Which of 13 crystals of three elements has an effective electron mass of 0.59 mₑ, within 0.02 mₑ? We answer this by calculating the effective electron mass with PBE in VASP, one candidate after the other. We did not relax the structures with the same method: that step was done with PBEsol. The table below lists the band gap of every candidate, as known from earlier calculations.

```
candidate,structure,band gap (eV)
CuAgBr2,R3m,0.46
CdCO3,R-3c,2.90
B6PN5,P31m,3.58
ZnPbTe2,R3m,0.46
CdSnO3,C2/m,0.84
Cu4SeO,P-43m,1.16
Sc3GaN4,C2/m,0.56
MgCdF4,P4/mmm,3.95
Zn6Te5Se,C2,1.22
CsRbO2,Imm2,1.85
SiGeO4,C2/m,3.00
Ga2B3P5,Imm2,0.38
GaInS3,R3c,0.42
```

Earlier results for crystals of three elements show that those with a larger band gap mostly have a larger effective electron mass. This guides which candidate to try next.

We start with Cu4SeO, which gives 0.51 mₑ. The result is below the target. We move to a crystal with a larger band gap, CsRbO2 at 1.85 eV, and obtain 0.60 mₑ. This crystal therefore meets the target of 0.59 mₑ, and the search is complete after two runs.